**Screening of crystals of two elements for a given volume per atom**

We looked for a volume per atom of 29.89 Å³, within 0.90 Å³, among 10 crystals of two elements. One candidate at a time was calculated with PBE in the unnamed plane-wave code. The candidates and their known mean atomic mass are listed below.

```
candidate	mean atomic mass (u)
Sn2H (P6/mmm)	79.5
BP (Imm2)	20.9
CrN2 (Pnnm)	26.7
BN (Cmm2)	12.4
W2S (P6_3/mmc)	133.2
Cs2Cd (antifluorite)	126.1
Bi3F (P6/mmm)	161.5
Si3O2 (P-3m1)	23.3
TaH (P4/nmm)	91.0
WSb (P2_13)	152.8
```

Earlier results for crystals of two elements show that those with a higher mean atomic mass mostly have a larger volume per atom. This trend guides the choice of candidates. We started with TaH, which gave 10.38 Å³. With the result below the target, we turned to Bi3F, whose mean atomic mass of 161.5 u is higher. It yielded 29.84 Å³. It is therefore the crystal that was looked for. The search required two runs.